In this part I wanted to find out at which strain along [001] under uniaxial stress the volume per atom of YGaIn2N4 (Pm) reaches 15.188 Å³, within 0.006 Å³. To answer this I ran calculations with PBEsol in SIESTA. I could only run the calculations at -2, -1, 0, +1 and +2 %.

My first run, at 0 %, gave 15.143 Å³. The value so far was too low. Since stretching a crystal usually gives it more volume, I moved to +2 %, which gave 15.203 Å³.

Since the results at 0 % and +2 % were on either side of the target, my next run was at +1 %, in between. The result was 15.175 Å³. I found no setting that works. The neighbouring settings +1 % and +2 % give results on either side of 15.188 Å³, yet both are outside the tolerance. Of the two, +1 % comes closest with 15.175 Å³, and a linear estimate puts the target at about +1.5 %.